The density of ZnFeSe2 (P-4m2) is to be brought to 5.531 g/cm³, within 0.006 g/cm³, by choosing the strain along [001] under uniaxial stress. Calculations use rev-vdW-DF2 in VASP 6.6.1. Only the settings -2, -1, 0, +1 and +2 % are available for calculation.

The search starts at 0 %, which gives 5.481 g/cm³. The last result was too low. The relevant physical fact is that stretching a crystal usually lowers its density. Accordingly, -2 % was chosen next. This run gave 5.545 g/cm³.

Between -2 % and 0 % the value crosses the target. At -1 %, within that range, the result is 5.513 g/cm³. No available setting meets the target of 5.531 g/cm³ within the tolerance. The target falls between the results for -2 % and -1 %, which are adjacent settings. Of these two, -2 % comes closest, with 5.545 g/cm³. Linear interpolation places the target at about -1.6 %.